Which of 13 crystals that contain tungsten has a formation energy of -0.391 eV/atom, within 0.090 eV/atom? We answer this one candidate at a time. Each calculation uses PBEsol in the unnamed code. We already know the mean atomic mass of every candidate. The table lists these values.

| candidate | structure | mean atomic mass (u) |
|---|---|---|
| VW4Si7Ge3 | Cm | 80.05 |
| Li2ZrWO6 | P4/m | 38.49 |
| NbNiWMo | F-43m | 107.85 |
| Ta2VWC2 | P3m1 | 103.45 |
| RuWGe2 | Heusler | 107.54 |
| AlWCN | P3m1 | 59.21 |
| TiRu2W | P4/mmm | 108.46 |
| WMoC2 | Imm2 | 75.95 |
| TaW5Mo2 | Pm | 161.51 |
| Cs2NbW2SbO12 | C2/m | 57.79 |
| W4Si7Ge | Amm2 | 83.72 |
| ZrTi2WGe4 | I-4m2 | 82.66 |
| WAs2 | P6_222 | 111.23 |

Earlier results for crystals that contain tungsten show a pattern. Those with a higher mean atomic mass mostly have a higher formation energy. This guides the choice.

The first calculation is for ZrTi2WGe4. It yields -0.268 eV/atom.

This is too high. So a crystal with a lower mean atomic mass comes next. That is VW4Si7Ge3, with a mean atomic mass of 80.05 u. It gives -0.335 eV/atom.

This crystal meets the target of -0.391 eV/atom. The search stops here.